# Pressure and the minimum direct gap of BaZr2PbO6 (P4/mmm)

The task is to find the pressure that brings the minimum direct gap of BaZr2PbO6 (P4/mmm) to 3.55 eV. A deviation of up to 0.01 eV is accepted. We use WC in SIESTA 5.4.2. The crystal structures had been relaxed with PBEsol before these calculations. We can compute results at 0, 3, 6 and 9 GPa, and at no other setting.

The first run, at 0 GPa, gives 3.40 eV. The search started from an extreme setting. That run gave a value that was too low. All remaining settings therefore lie on one side. The next choice was 3 GPa, which gave 3.48 eV. The last two runs suggest, on a straight line, about 5.6 GPa. So the next run is at 6 GPa, the nearest setting. It gives 3.55 eV. This is within the tolerance, and the search ends.